Using PBE0@PBE in GPAW, candidates from 14 crystals of space group Cmcm are calculated in turn to find a band gap of 7.5 eV, within 0.2 eV. Relaxation was done separately, with r2SCAN, ahead of these calculations.

Each candidate is listed with its mean atomic mass, which is already known.

| candidate | mean atomic mass (u) |
|---|---|
| Al2SiO5 | 20.26 |
| Sr3Sn2O7 | 51.02 |
| ZrAl2O5 | 28.15 |
| K2SeOF4 | 31.14 |
| BiPSe4 | 92.64 |
| Ga2O3 | 37.49 |
| BiPO4 | 50.66 |
| CsYHgSe3 | 109.89 |
| Y2HfO5 | 54.54 |
| Y3NbO7 | 42.87 |
| CaSO4 | 22.69 |
| BiPS4 | 61.37 |
| CsYHgS3 | 86.43 |
| MgSO4 | 20.06 |

Guide for the choice: in earlier results for crystals of space group Cmcm, mean atomic mass and band gap mostly move in opposite directions, a higher mean atomic mass with a smaller band gap.

The search begins with BiPO4, whose band gap is 5.9 eV. To raise the result, the next crystal has a lower mean atomic mass: K2SeOF4, at 31.14 u. Its calculation gives 7.6 eV. Close enough to 7.5 eV, so this crystal is the one looked for.